## Locating a crystal with a chosen band gap among crystals of space group I-42d

Aim of this experiment: find, among 8 crystals of space group I-42d, one with a band gap of 0.905 eV (tolerance 0.080 eV). Method: B1WC in VASP 6.6.1, one candidate after the other. Before these calculations, all structures were relaxed with HSE06. The table below lists the mean atomic mass of each candidate, which is already known.

<table>
<tr><th>candidate</th><th>mean atomic mass (u)</th></tr>
<tr><td>AlAgS2</td><td>50</td></tr>
<tr><td>InAgSe2</td><td>95</td></tr>
<tr><td>GaCuTe2</td><td>97</td></tr>
<tr><td>GaAuS2</td><td>83</td></tr>
<tr><td>MgSiP2</td><td>29</td></tr>
<tr><td>AgGaS2</td><td>60</td></tr>
<tr><td>GaCuS2</td><td>49</td></tr>
<tr><td>LiGaS2</td><td>35</td></tr>
</table>

Earlier results for crystals of space group I-42d show that those with a higher mean atomic mass mostly have a smaller band gap. This guides the choice of the next candidate.

1. Run 1: AgGaS2, which gives 2.101 eV.
2. We are above the target and go to a higher mean atomic mass: the calculation for GaAuS2, with a mean atomic mass of 83 u, yields 0.926 eV.

This value matches the target of 0.905 eV, so the crystal is the one sought, and we stop here.